Crystals that contain zirconium screened for a given formation energy

The task was to find which of 14 crystals that contain zirconium had a formation energy of -3.008 eV/atom, within 0.100 eV/atom. The formation energy was calculated with PBEsol in GPAW for one candidate at a time. Before the search began, we collected the mean nearest-neighbour distance of each candidate from earlier calculations, as shown in the table.

\begin{tabular}{lrr}
\hline
candidate & structure & mean nearest-neighbour distance (Å) \\
\hline
ZrMoSe5 & I4mm & 2.3965 \\
ZrTi3Si3Ge & Pm & 2.5237 \\
ZrHfMo4 & F-43m & 2.8083 \\
Ca2ZrTiO6 & P4mm & 1.9959 \\
ZrHf2GeO8 & Pmm2 & 2.0098 \\
ZrHfO4 & I4\_1/a & 2.0638 \\
Zr4Ni4Si3Ge & Pm & 2.4700 \\
SrZrCo4Ge4 & C2/m & 2.4251 \\
ZrCo6Ge6 & P6/mmm & 2.4311 \\
ZrHf2IrSi4 & Pm & 2.5510 \\
Sr3Zr2HfO9 & Cmmm & 2.2297 \\
Zr2TiTaSi4 & Pmm2 & 2.6609 \\
ZrTi3Si8 & C222 & 2.5440 \\
ZrHf2CN2 & I4mm & 2.2629 \\
\hline
\end{tabular}

Among crystals that contain zirconium, earlier results indicated that the formation energy was mostly higher where the mean nearest-neighbour distance was larger. The search was guided by this.

1. The calculation for the first candidate, Ca2ZrTiO6, gave -3.221 eV/atom.
2. That was too low, so a crystal with a larger mean nearest-neighbour distance came next: ZrHf2GeO8, whose mean nearest-neighbour distance was 2.0098 Å. It gave -2.940 eV/atom.

This was the crystal we had been looking for, and the search ended there.